## Selection by band gap within crystals that contain tellurium

A search was undertaken among 14 crystals that contain tellurium for a band gap of 1.492 eV, within 0.060 eV. Candidates are treated individually, with PBE in SIESTA. For each candidate, the formation energy has been determined in earlier calculations. These values are as follows.

| candidate | structure | formation energy (eV/atom) |
|---|---|---|
| Y2SbTe2S | P-3m1 | -1.097 |
| La3ScCo4Te4 | P-43m | -0.598 |
| CsKTeCl6 | F-43m | -1.459 |
| Cd3Te2S | I-4m2 | -0.470 |
| LiHgTe | Pnma | -0.495 |
| Cd6TeSeS4 | P3m1 | -0.616 |
| InMo3Te3 | P6_3/m | -0.225 |
| Zn3PbTeSe2S | Pm | -0.489 |
| ZnCd3Hg2Te6 | P3m1 | -0.294 |
| Zn4Te2SeS | R3m | -0.515 |
| NiPd5Te6 | P-3m1 | -0.244 |
| Mg2TeS | P3m1 | -1.098 |
| Mg3CdCo2Te6 | Pm | -0.251 |
| LaInTeS | R3m | -1.326 |

The choice among the candidates draws on earlier results for crystals that contain tellurium, in which those with a higher formation energy mostly have a smaller band gap. The first candidate is La3ScCo4Te4, whose band gap comes out as 0.424 eV. Because the result is too low, a candidate with a lower formation energy followed, namely Mg2TeS with -1.098 eV/atom. The calculated value is 1.500 eV. As this agrees with the target of 1.492 eV, the crystal in question is the one sought, found after two runs.